For 9 crystals that contain antimony, the effective electron mass is computed one by one with PBEsol using FLEUR, until a value of 0.13 mₑ within 0.02 mₑ is found.

The band gap of each candidate is known from earlier calculations and is listed in the following table.

```
candidate           band gap (eV)
CsNa2Sb (Heusler)            0.72
Li3SbO4 (I4/mmm)             1.91
NaSbF6 (Fm-3m)               5.04
Al2InSbAs2 (I-4m2)           0.61
Na3Sb (P6_3/mmc)             0.44
Al4SbAs2P (Pmm2)             0.61
Al2SbAs (P-4m2)              0.63
Al4SbAs3 (P-43m)             0.64
Rb2Ca2SbAs (P4mm)            1.47
```

The choice is guided by earlier results for crystals that contain antimony, in which the effective electron mass is mostly larger where the band gap is larger.

A first calculation is made for Rb2Ca2SbAs, giving 0.22 mₑ.

As the value lies above the target, Al4SbAs3 is selected, having a smaller band gap of 0.64 eV. It gives 0.14 mₑ.

The search is ended here, since this crystal is the one sought. It was found after two runs.